## Finding the pressure that gives LaFeAsO (P4/nmm) a target lattice parameter c

For LaFeAsO (P4/nmm), the pressure is sought at which the lattice parameter c comes to 8.3173 Å (within 0.0300 Å). Calculations with PBEsol in Quantum ESPRESSO 7.5 were used for this. It should be kept in mind that calculations are possible at 0, 4, 8, 12 and 16 GPa and at no other settings.

Starting at 12 GPa, the result is 7.9938 Å.
The value so far is too low. Since pressure usually shortens the lattice parameters, the next run uses 4 GPa, which gives 8.3071 Å.
With this, the tolerance is satisfied and the search was stopped.